### Crystals that contain vanadium screened for a target degree of spin polarisation near the Fermi level

Which of 13 crystals that contain vanadium has a degree of spin polarisation near the Fermi level of 84.80 %, within 3.00 %? To answer this, the degree of spin polarisation near the Fermi level is calculated with PBEsol in FLEUR MaX-R8.1 for one candidate after another. The structures used here come from an earlier relaxation with r2SCAN. For each candidate, the mean atomic mass is already known and is given in the following table.

```
candidate  structure  mean atomic mass (u)
Cs2NaVCl6      Fm-3m                  55.2
VO2           rutile                  27.6
Hf3V2N5         Immm                  70.7
VPb2O4        I4/mmm                  75.6
VO2         P4_2/mnm                  27.6
MgVN2           P3m1                  25.8
VAg8          I4/mmm                 101.5
HfNbV2N4      P4/mmm                  53.7
Sr2VO4        I4/mmm                  41.5
VCu8          I4/mmm                  62.1
VAu           P4/nmm                 124.0
NbVO4           Cmmm                  34.6
VRh2Sn        I4/mmm                  93.9
```

The selection is guided by a trend seen in earlier results for crystals that contain vanadium: a higher mean atomic mass mostly comes with a lower degree of spin polarisation near the Fermi level.

The first candidate is VO2 (P4_2/mnm), and its degree of spin polarisation near the Fermi level comes out at 89.31 %.

That is too high. A candidate with a higher mean atomic mass is needed, so NbVO4 (34.6 u) comes next and gives 91.97 %.

With NbVO4, the value moved away from the target despite the rule of thumb, so the mean atomic mass is not the whole story. The search carries on from here. Since the value is too high, the next choice is Sr2VO4, with a higher mean atomic mass of 41.5 u. The result is 83.92 %.

That value is close enough to 84.80 %, so this crystal is the one sought, found after three runs.